**Electronic permittivity of SnO2 (Pbcn) as a function of share of Sn replaced by Hf**

The share of Sn replaced by Hf at which the electronic permittivity of SnO2 (Pbcn) reaches 4.378, within 0.009, is sought by calculations with r2SCAN+D3(BJ)-ATM in the unnamed code. All structures had previously been relaxed using r2SCAN. The available settings are limited to 0, 25, 50, 75 and 100 %.

A value of 4.261 results from the initial run at 50 %.

A second run at 0 % is needed, because the first value is too low and one run gives no direction. It yields 4.209.

The change moved away from the target. The next run is therefore made on the other side, at 75 %, giving 4.316.

The change was in the right direction but too small. A further step to 100 % is made and gives 4.384.

This is within the tolerance, and the search ends after four runs.

Exactly 4.378 is estimated, by interpolation, to be reached at about 97.8 %.